The biaxial strain in the (001) plane required for a target strain normal to the plane of NaAg3I4 (P-43m)

Calculations with PBEsol in VASP are used to find the biaxial strain in the (001) plane that brings the strain normal to the plane of NaAg3I4 (P-43m) to 1.31 %, within 0.20 %. Calculations are available only at the following settings: -1.5, -0.75, +0.75 and +1.5 %.

The search begins at +1.5 %, with a result of -2.49 %. The value so far is too low. Since a crystal that is stretched in a plane usually gets thinner across it, the next run uses +0.75 %, which gives -1.24 %. By a linear estimate, the target lies at about -0.78 %. The next run uses the nearest available setting, -0.75 %, and gives 1.21 %. The value falls inside the tolerance around the target, 1.31 %, and the search ends.